Goal: find among 14 crystals with the hcp structure a crystal whose minimum optical phonon frequency is 77 cm⁻¹, within 6 cm⁻¹. Each candidate was calculated separately with PET-OMAD-S in UPET. Each candidate's bulk modulus had been calculated earlier. These values are given below.

```json
[
  {"candidate": "Li", "bulk modulus (GPa)": 12.9},
  {"candidate": "Lu", "bulk modulus (GPa)": 47.5},
  {"candidate": "Ru", "bulk modulus (GPa)": 325.7},
  {"candidate": "Y", "bulk modulus (GPa)": 36.1},
  {"candidate": "Na", "bulk modulus (GPa)": 8.0},
  {"candidate": "Be", "bulk modulus (GPa)": 119.5},
  {"candidate": "Re", "bulk modulus (GPa)": 331.1},
  {"candidate": "Al", "bulk modulus (GPa)": 78.1},
  {"candidate": "Ti", "bulk modulus (GPa)": 108.8},
  {"candidate": "Ag", "bulk modulus (GPa)": 114.8},
  {"candidate": "Tc", "bulk modulus (GPa)": 276.0},
  {"candidate": "Pd", "bulk modulus (GPa)": 195.7},
  {"candidate": "Ba", "bulk modulus (GPa)": 6.6},
  {"candidate": "Ir", "bulk modulus (GPa)": 361.2}
]
```

For crystals with the hcp structure, earlier results indicated that the minimum optical phonon frequency is mostly higher where the bulk modulus is higher. The choice was guided by this. First calculated was Re, with a minimum optical phonon frequency of 114 cm⁻¹. Too high. The next candidate, Tc, had a lower bulk modulus of 276.0 GPa and came out at 129 cm⁻¹. Tc did not follow the rule of thumb: its result lay further from the target. The bulk modulus was not all that mattered, so we kept going. Since the result was too high, we chose Pd, with a lower bulk modulus (195.7 GPa). Its result was 76 cm⁻¹. So this was the crystal in question, found after three runs.